Searching among crystals that contain aluminium for a chosen effective electron mass

The aim of this search is to find which of 11 crystals that contain aluminium has an effective electron mass of 0.19 mₑ, within 0.01 mₑ. The effective electron mass is calculated with LDA in CP2K 2026.2 for one candidate at a time. The geometries were taken from an earlier relaxation with r2SCAN. The minimum direct gap of each candidate, known from earlier calculations, is listed in the table below.

| candidate | structure | minimum direct gap (eV) |
|---|---|---|
| Ga3AlN4 | Cm | 2.39 |
| Al3Ga2P5 | R3m | 1.79 |
| Y3Al3Ga2N8 | Pm | 1.88 |
| Mg3Sc2Al3InO12 | Cm | 3.62 |
| AlBiO3 | R3c | 2.78 |
| Al7As5P2 | R3m | 2.00 |
| AlGa2BN4 | Pm | 2.55 |
| Al3Ga3In2N8 | Pm | 1.13 |
| Al5As4P | R3m | 1.94 |
| Al2BN3 | P6_3mc | 4.78 |
| AlGa4P5 | R3m | 1.59 |

For crystals that contain aluminium, it is known from earlier results that the minimum direct gap and the effective electron mass mostly rise together: those with a larger minimum direct gap tend to have a larger effective electron mass. This served as a guide in choosing.

The search begins with AlGa4P5, for which the calculation gives 0.34 mₑ. The value exceeds the target, and the search therefore moves to a smaller minimum direct gap. For Al3Ga3In2N8, with a minimum direct gap of 1.13 eV, the result is 0.19 mₑ. Since this lies within the tolerance, the crystal in question is the one sought, and the search stops after two runs.